Out of 11 crystals of space group I-4, the goal is one with a Debye temperature of 672.70 K, within 20.00 K. Candidates are calculated one after another with PBEsol in the unnamed plane-wave code.

For each candidate the mean atomic mass is already available:

| candidate | mean atomic mass (u) |
|---|---|
| Mg2GeSnAs4 | 67 |
| SiGe5N8 | 36 |
| Ga4SbAsP2 | 67 |
| Be2SiSnP4 | 36 |
| MgGa2Se4 | 69 |
| AlAgSiTe4 | 96 |
| BeCdSi2As4 | 60 |
| AlGaAg2S4 | 55 |
| Si4SnC5 | 29 |
| LiGaSnS4 | 46 |
| HfGe2SnO8 | 48 |

A rule of thumb from earlier work on crystals of space group I-4: where the mean atomic mass is higher, the Debye temperature is mostly lower. This guides the choice here.

1. Starting with MgGa2Se4, the result is 232.18 K.
2. The result is below the target, so I moved to a crystal with a lower mean atomic mass, namely Si4SnC5 (29 u). That gives 893.01 K.
3. The linear estimate through the last two runs is a mean atomic mass near 42 u. The best match left is LiGaSnS4, with 46 u, giving 250.35 K.
4. To bring the value up, the next candidate needs a lower mean atomic mass. That is SiGe5N8, with 36 u, which gives 660.34 K.

SiGe5N8 gives 660.34 K, which meets the target of 672.70 K, in four runs.